Calculations with PBEsol, performed in VASP, are used to determine the pressure at which the lattice parameter c of MoB2 (P6/mmm) equals 3.258 Å to within 0.004 Å. Calculations are available only at the following settings: 0, 5, 10, 15 and 20 GPa.

The first run, at 15 GPa, gives 3.222 Å. So far the value is too low. It is known that pressure usually shortens the lattice parameters. The search therefore moves to 10 GPa, and the result is 3.240 Å. According to a linear estimate based on the last two runs, the target should be met at about 5.0 GPa. At 5 GPa, the nearest setting that can be used, the result is 3.259 Å. The target of 3.258 Å is thereby met within the tolerance, and the search stops here.

The following table summarises all runs in the sequence in which they were performed.

```json
[
  {"pressure (GPa)": 15, "c (Å)": 3.222},
  {"pressure (GPa)": 10, "c (Å)": 3.240},
  {"pressure (GPa)": 5, "c (Å)": 3.259}
]
```